Which of 13 films that contain cadmium has a work function of 5.03 eV, within 0.08 eV? The work function is calculated with PBEsol in VASP, one candidate at a time.

Earlier calculations give the following mean nearest-neighbour distance for the candidates.

| candidate | crystal structure | film | mean nearest-neighbour distance (Å) |
|---|---|---|---|
| MgZnCdO3(100) | P2_1/m | 5.5 Å | 2.011 |
| Mn3Cd2S5(001) | – | 12 Å, Cd at the surface | 2.458 |
| Cd3Ni(111) | Cu3Au type | 9.5 Å | 2.745 |
| Zn2Cd5Ag3(11-20) | – | 8 Å, Zn at the surface | 2.734 |
| NaCd(010) | Pmmn | 13.1 Å | 3.076 |
| La3Cd4Hg2(11-20) | – | 8 Å, Cd at the surface | 3.031 |
| Mg6CdHg(10-11) | – | 7 Å, Hg at the surface | 2.933 |
| ZrCd2(110) | I4/mmm | 11.0 Å | 3.001 |
| CdGeAsP(11-20) | R3m | 6.2 Å | 2.363 |
| Hf4CdPt(100) | C2/m | 11.3 Å | 2.797 |
| CdSe(110) | rock salt | 12.0 Å | 2.704 |
| MgCd3(0001) | P6_3/mmc | 5.0 Å | 3.067 |
| CdPb(11-20) | R-3m | 6.8 Å | 2.995 |

Guide for films that contain cadmium, from earlier results: a larger mean nearest-neighbour distance mostly comes with a smaller work function.

First: CdPb(11-20), with a work function of 3.79 eV.

Too low. Next comes CdGeAsP(11-20), with a smaller mean nearest-neighbour distance of 2.363 Å, giving 5.10 eV.

That matches the target of 5.03 eV, so this is the crystal sought. The search ends after two runs.